Adjusting pressure to set the band gap of CsPbBr2Cl (P4/mmm)

Objective: find the pressure at which the band gap of CsPbBr2Cl (P4/mmm) reaches 1.58 eV within 0.02 eV. Each run is a PBE calculation in GPAW 26.7.0. Runs are available only at the following settings: 0, 0.5, 1, 1.5 and 2 GPa.

Run 1, at 0 GPa: 1.76 eV. The first run used a setting at one end of the available range and gave a value above the target. Only settings on one side remain. The next run uses 0.5 GPa and gives 1.67 eV.

A straight line through the two most recent results crosses the target at approximately 1.00 GPa. Calculated at 1 GPa: 1.59 eV. This value lies within the tolerance around the target of 1.58 eV, so the search stops here.